Finding the thickness of a film with (11-20) faces that gives Cd2PI (P3m1) a chosen minimum direct gap

The question is at which thickness of a film with (11-20) faces the minimum direct gap of Cd2PI (P3m1) reaches 1.723 eV, within 0.080 eV. Calculations with HSE06@PBE in GPAW are used to answer it. The atomic positions and cell shapes had been optimised with PBEsol in advance. Runs can be carried out at 4.3, 6.5, 8.7 and 10.9 Å, and at no other setting.

At 6.5 Å, the first calculation gives 2.284 eV.

Since the value is too high and one run gives no trend, a further run follows at 10.9 Å. It gives 1.748 eV. This lies within the tolerance of the target, and the search ends.